## Finding the biaxial strain in the (001) plane that gives Ti2AlCu (Pmmm) a chosen volume per atom

We seek the biaxial strain in the (001) plane at which Ti2AlCu (Pmmm) has a volume per atom of 14.94 Å³, to within 0.04 Å³, and we use optB88-vdW in SIESTA to find it. Our calculations admit no settings other than -1.5, 0, +1.5 and +3 %.

We start the search at 0 %, which gives 15.17 Å³. The value so far is too high. Since stretching a crystal usually gives it more volume, the next run moves to -1.5 %, which gives 14.92 Å³. The result is close enough to the target of 14.94 Å³, so no further run is needed.